The task is to find, among 14 crystals of three elements, one with a minimum direct gap of 2.604 eV within 0.300 eV. Candidates are calculated one by one with HSE06 in VASP. From earlier calculations, the candidates have the following values of mean nearest-neighbour distance:

```
candidate,mean nearest-neighbour distance (Å)
KGaTe2 (I-42d),2.85
Li3NbO4 (I-43m),1.97
ScInS2 (R3m),2.72
Zn2GeO4 (Cmmm),1.89
In6AsN5 (P31m),2.19
HfPbN2 (P4/nmm),2.11
Li6NCl3 (P-3m1),2.26
Li2SiTe3 (Imm2),2.57
SrZnO2 (R-3m),1.95
YVO4 (I4_1/amd),1.80
Ca4ClF7 (Pm),2.30
LaAuS2 (Pnnm),2.46
Si2Bi2O7 (Fd-3m),1.93
PNO (Cc),1.56
```

The search is guided by a trend seen in earlier results for crystals of three elements: where the mean nearest-neighbour distance is larger, the minimum direct gap is mostly smaller.

First comes Si2Bi2O7. Its minimum direct gap is 4.606 eV. Since the value lies above the target, Li6NCl3 is chosen next for its larger mean nearest-neighbour distance of 2.26 Å. It yields 3.335 eV. Drawing a straight line through the last two results gives a mean nearest-neighbour distance of about 2.45 Å. LaAuS2, with 2.46 Å, lies nearest and yields 2.480 eV. This crystal meets the target of 2.604 eV within the tolerance and is the one that was looked for.